ZrHfGe2O8 (I-4): adjusting pressure to reach a prescribed lattice parameter c

The question addressed is which pressure brings the lattice parameter c of ZrHfGe2O8 (I-4) to 10.571 Å, within 0.010 Å. Answers are obtained from PET-OMat-S calculations carried out in UPET 0.3.1. Within this study, a crystal can be evaluated at 0, 2.5, 5 and 10 GPa only.

A first calculation is made at 0 GPa and returns 10.632 Å. The result up to this point is too high. Given that pressure usually shortens the lattice parameters, the setting 5 GPa is examined next. It gives 10.520 Å.

Drawing a straight line through the two most recent points, one expects the target at roughly 2.7 GPa. The run at 2.5 GPa, the nearest available setting, gives 10.574 Å. With this result inside the tolerance, the search is complete after three runs.